Target: an in-plane stress of 1.565 GPa within 0.300 GPa for AlGa6InN8 (Pm). Variable: biaxial strain in the (010) plane. Calculations: PET-OMat-S, UPET. Given: calculations can be carried out at -1, -0.5, +0.5 and +1 % and at no intermediate or further setting.

At -0.5 %, the first run gives -1.762 GPa. The value so far is too low. Since more stretching needs more tensile stress, the next setting is +1 %, on the side this indicates. It gives 3.393 GPa. The linear estimate is about +0.47 %, and the nearest setting available is +0.5 %. It gives 1.693 GPa. That meets the target of 1.565 GPa within the tolerance, so no further run is needed.